The question to be answered is at which biaxial strain in the (0001) plane the strain normal to the plane of PdGeO2 (R-3m) reaches 1.979 %, within 0.200 %. It is answered by calculations with MACE-MPA-0 in MACE 0.3.16. Only a limited set of settings is available for the calculations, namely -2.4, -1.2, +1.2 and +2.4 %.

First, the calculation is carried out at +1.2 %. The result is −0.925 %. It is known that a crystal that is stretched in a plane usually gets thinner across it. With the current value too low, the setting is therefore moved to −1.2 %, and 0.960 % is obtained. A straight-line estimate from the last two runs gives approximately −2.5 %. The nearest possible setting, −2.4 %, is taken, and a value of 2.003 % results. This is within the tolerance, and the search is ended.

The runs are collected in the following table, in the order in which they were made.

```
strain (%)  normal strain (%)
1.2                    −0.925
−1.2                    0.960
−2.4                    2.003
```